The biaxial strain in the (0001) plane at which the volume per atom of Ga5Sb2As3 (R3m) equals 25.845 Å³ within 0.040 Å³ is sought. Calculations are carried out with PBE in VASP 6.6.1. Calculations can be performed only at -1, -0.5, 0, +0.5 and +1 %.

The initial setting is 0 %, for which the calculation gives 26.253 Å³. The value obtained so far is too high. Since stretching a crystal usually gives it more volume, the next run is made with -0.5 %, which gives 26.050 Å³. From a linear estimate based on the last two results, the target is expected near -1.00 %. The closest setting that can be used is -1 %, where 25.847 Å³ is obtained. The target is thereby met within the tolerance, so no further runs are made.

A complete record of the runs is given in the following table, ordered as they were performed.

```
strain (%)  volume per atom (Å³)
0                         26.253
-0.5                      26.050
-1                        25.847
```